The runs below seek the biaxial strain in the (100) plane at which MnGaGe (P4/nmm) has a strain normal to the plane of -0.833 %, within 0.100 %. All of them were carried out with PBE in GPAW 26.7.0. Runs can be carried out at -1, -0.5, +0.5 and +1 % and at no other settings.

The first run, at +0.5 %, gives -0.428 %.

The value so far was too high, and since a crystal that is stretched in a plane usually gets thinner across it, the search moved to +1 %, which gave -0.830 %. That result lies close enough to the target of -0.833 %, and no further runs were needed.